The question was at which biaxial strain in the (0001) plane the density of Li3P (P6_3/mmc) reaches 1.500 g/cm³, within 0.006 g/cm³. I answered it with PBE+D3 calculations in VASP 6.6.1. Keep in mind that the calculations can only be done at 0, +1, +2 and +3 %.

At 0 %, the first result was 1.548 g/cm³. With the current value too high, and given that stretching a crystal usually lowers its density, the sensible next step was +1 %. It produced 1.518 g/cm³. The last two runs, joined by a straight line, point to roughly +1.6 %. I used +2 %, the closest available, and it gave 1.489 g/cm³. Neither of the adjacent settings +1 % and +2 % gets within the tolerance, although 1.500 g/cm³ lies between what they give. The best of them is +2 %, with 1.489 g/cm³. By linear interpolation the target would be reached at about +1.6 %, which is not one of the available settings.